Tuning the mean nearest-neighbour distance of Al (fcc) through the biaxial strain in the (110) plane

At which biaxial strain in the (110) plane does Al (fcc) attain a mean nearest-neighbour distance of 2.8209 Å within 0.0050 Å? I address this question with PBE in ABINIT 10.8.3. The settings available to me were -3.6, -2.4, -1.2 and 0 %, and I have no results in between.

I begin at 0 %, where I find 2.8552 Å. At this point my result was too high. It is known that stretching a crystal usually moves its atoms apart, so the next setting I chose was -2.4 %, and it yielded 2.7867 Å. Following a straight line through the last two runs, the target should lie near -1.2 %. The nearest available setting, -1.2 %, gives 2.8209 Å. The result agrees with 2.8209 Å within the tolerance, which concluded the search. In total I made three runs.